The question for ZrTiGe2O6 (I4mm) is which pressure gives a minimum direct gap of 2.166 eV within 0.030 eV. Runs with PBE in VASP 6.6.1 settle it. Before these calculations, all structures were relaxed with a different method, PBEsol. The setting can take the values 0, 5, 10 and 15 GPa, and runs at intermediate settings are not possible.

The first run, at 0 GPa, gives 2.655 eV. Run one was made at the edge of the available settings. Its value was too high, which leaves settings on one side only. Setting 10 GPa comes next and gives 2.239 eV. Since the last step fell short, we go on to 15 GPa, which returns 2.150 eV. The result is close enough to 2.166 eV, and no further runs are needed.